The aim was to find the biaxial strain in the (001) plane that brings the mean nearest-neighbour distance of BaZr2PbO6 (P4/mmm) to 2.2770 Å, within 0.0008 Å. The calculations used PBE in Quantum ESPRESSO. No setting other than -1, -0.5, 0, +0.5 and +1 % is accessible to the calculations.

A first calculation at 0 % yielded 2.2734 Å.

So far the result is too low. It is known that stretching a crystal usually moves its atoms apart. The search therefore moves to +0.5 %. There the value is 2.2766 Å. This meets the tolerance. In total, the search required two runs.